We search 10 crystals of space group Imm2 for one with a formation energy of −0.673 eV/atom. A deviation of up to 0.060 eV/atom is accepted. Each candidate is calculated in turn with PW91 in SIESTA 5.4.2. The mean nearest-neighbour distance of every candidate is known from earlier calculations. It is shown below.

| candidate | mean nearest-neighbour distance (Å) |
|---|---|
| HfTaNb2MoC5 | 2.229 |
| Al3AsP2 | 2.411 |
| AlGaInSb3 | 2.742 |
| Ga7As2P3N2 | 2.276 |
| In3AsP2 | 2.609 |
| ZrHf2CN2 | 2.280 |
| Ga3AsP2 | 2.415 |
| Al2CuAg | 2.667 |
| TaNbN2 | 2.229 |
| BaSrHf2O6 | 2.211 |

We use a rule from earlier results for crystals of space group Imm2. In these crystals, the formation energy mostly rises with the mean nearest-neighbour distance. So a larger mean nearest-neighbour distance points to a higher formation energy.

The first crystal tried is Ga3AsP2. The result is −0.401 eV/atom. The value lies above the target. So the next candidate should have a smaller mean nearest-neighbour distance. We take Al3AsP2, whose mean nearest-neighbour distance is 2.411 Å. The result is −0.634 eV/atom. This is within the tolerance of the target. This crystal is the one we were looking for.